The aim is to find the pressure at which the minimum direct gap of Al2AsP (P3m1) reaches 2.55 eV, within 0.01 eV. This is determined by calculations with G0W0@PBEsol in VASP. Prior to these calculations, the structures had been relaxed using PBE. Calculations are available only at 0, 0.5, 1, 1.5 and 2 GPa.

At 0 GPa, the first calculation yielded 2.53 eV. A value that was too low was obtained with the first run, which used an extreme setting. Settings on one side only are left to be tried. 1 GPa was run next and yielded 2.57 eV. A straight line through the last two runs reaches the target at about 0.50 GPa. The nearest available setting, 0.5 GPa, gave 2.55 eV. This lies within the tolerance, and the search was completed.

All runs described above are listed in the following table in the order in which they were carried out.

| pressure (GPa) | minimum direct gap (eV) |
|---|---|
| 0 | 2.53 |
| 1 | 2.57 |
| 0.5 | 2.55 |